### Screening of films that contain gallium for a specified ionisation energy

We sought to identify which of 11 films that contain gallium has an ionisation energy of 5.00 eV, to within 0.09 eV, by calculating the ionisation energy of one candidate at a time with r2SCAN in VASP.

The table below gives the mean nearest-neighbour distance of every candidate as known from previous calculations.

```
candidate           crystal structure   film  mean nearest-neighbour distance (Å)
GaSb(110)                 zinc blende  6.6 Å                               2.6502
LiGaPb2O6(10-10)                P-31m  9.3 Å                               1.9340
Ga2In3As3P2(11-20)                R3m  6.2 Å                               2.4765
GaSiO3(11-20)                   P-31m  7.0 Å                               1.7475
AlGaInAs3(010)                   Imm2  6.2 Å                               2.4901
Ga2AsN(11-20)                     R3m  5.4 Å                               2.0400
GaInO3(11-20)                     R3c  7.9 Å                               1.9402
AlGaInP3(010)                      Cm  3.9 Å                               2.3210
Ga3In2As5(010)                     Cm  8.2 Å                               2.4771
AlGa4As5(010)                      Cm  8.1 Å                               2.4333
MgScGaO4(11-20)                   R3m  6.6 Å                               1.9272
```

Earlier data for films that contain gallium suggest that the mean nearest-neighbour distance and the ionisation energy vary in opposite directions: where the mean nearest-neighbour distance is larger, the ionisation energy is mostly lower. The choice of candidates followed this pattern.

The search started with GaInO3(11-20), yielding 7.13 eV.

Since the value was too high, GaSb(110) was calculated next, its mean nearest-neighbour distance of 2.6502 Å being larger. The result was 4.80 eV.

Fitting a straight line to the last two results suggests a mean nearest-neighbour distance of roughly 2.5893 Å. AlGaInAs3(010), at 2.4901 Å, is the closest of the candidates left and gave 5.24 eV.

On the basis of the results obtained so far and the rule that guided the search, the sought crystal should have a mean nearest-neighbour distance between 2.4901 Å and 2.6502 Å. None of the untried candidates falls within this range. The closest value found was that of GaSb(110), at 4.80 eV.